At which strain along [001] under uniaxial stress does the density of MgHf2O5 (Cmcm) reach 7.264 g/cm³, give or take 0.005 g/cm³? Calculations with PBEsol in VASP can answer that. The possible settings are 0, +0.75, +1.5 and +2.25 %. Runs at other values are not an option.

A first calculation at +0.75 % yields 7.296 g/cm³. The value so far is too high. Since stretching a crystal usually lowers its density, the next setting to try is +1.5 %, which gives 7.265 g/cm³. This meets the target of 7.264 g/cm³ within the tolerance, so no further runs are needed. In all, the search took two runs.